Task: find the uniaxial strain along x at which the volume per atom of AlN (wurtzite) reaches 10.72 Å³, within 0.02 Å³. Each run calculates the volume per atom with PBE in the unnamed code. Calculations can be run at 0, +0.6, +1.2, +1.8, +2.4 and +3 % and at no other settings.

The first run, at 0 %, gives 10.65 Å³.

It is known that stretching a crystal usually gives it more volume. As the value so far is too low, +0.6 % is chosen next and yields 10.71 Å³.

This is within the tolerance, so the search ends.